Screening crystals that contain sodium by mean nearest-neighbour distance

Using SCAN in VASP, we searched among 8 crystals that contain sodium for one whose mean nearest-neighbour distance is 2.1550 Å, allowing a deviation of 0.0400 Å, and calculated the candidates one by one. The mean atomic mass of every candidate is already known and is listed in the table below.

```
candidate	mean atomic mass (u)
NaScF4 (R-3m)	24
Na2BiSbO6 (R3)	47
NaYS2 (R-3m)	44
NaYF4 (R-3m)	31
NaAu (CsCl type)	110
NaScTe2 (I4/mcm)	81
NaSiNO (R3m)	20
NaLaTa2O6 (Fm-3m)	62
```

Since earlier work on crystals that contain sodium found that a higher mean atomic mass usually accompanies a larger mean nearest-neighbour distance, the candidates were chosen with this in mind. For Na2BiSbO6, the first candidate, the mean nearest-neighbour distance turned out to be 2.0744 Å. Since the value lay below the target, the next candidate was NaLaTa2O6, which has a higher mean atomic mass of 62 u, and its calculation returned 2.1616 Å. The search therefore stopped with this crystal as the one being looked for.